## Volume per atom across crystals that contain barium: locating a match

The search covers 11 crystals that contain barium. Goal: a volume per atom of 24.43 Å³, within 1.00 Å³. Each candidate is run separately with LDA in VASP. Each candidate comes with a known mean atomic mass, as follows:

| candidate | structure | mean atomic mass (u) |
|---|---|---|
| Ba2LaTi3O9 | P-3m1 | 47 |
| BaVZnO4 | I4mm | 45 |
| Ba3SnO | Pm-3m | 109 |
| BaCa2As2 | P-3m1 | 73 |
| BaNaNb2O6 | P4/mmm | 44 |
| BaCa2Bi2 | P-3m1 | 127 |
| BaI2 | Pnma | 130 |
| BaFe2S4 | I4/m | 54 |
| BaSi2 | P6/mmm | 64 |
| BaClF | P4/nmm | 64 |
| BaPd5 | P6/mmm | 112 |

The choice rests on earlier results for crystals that contain barium. There, the volume per atom is mostly larger where the mean atomic mass is higher. To begin, BaI2 was calculated. It gives 38.66 Å³. The last result is above the target, so the search moves to a lower mean atomic mass. BaCa2As2, with 73 u, gives 31.02 Å³. Above target, so Ba2LaTi3O9 is chosen for its lower mean atomic mass of 47 u. It yields 12.10 Å³. Too low. A crystal with a higher mean atomic mass comes next: BaSi2, at 64 u. It gives 23.88 Å³. With this result, the crystal sought is identified.